The aim here is to find the biaxial strain in the (0001) plane at which ZnS (wurtzite) has a density of 4.056 g/cm³, to within 0.008 g/cm³, using Stillinger-Weber in LAMMPS 22 Jul 2025. Runs are only possible at the following settings: -2.4, -1.2, 0, +1.2 and +2.4 %.

We start at +2.4 %, which gives 4.009 g/cm³.
It is well established that stretching a crystal usually lowers its density. With the current value too low, the sensible next choice is +1.2 %, and it yields 4.053 g/cm³.
This is close enough to the target of 4.056 g/cm³, within the tolerance, and the search ends after two runs.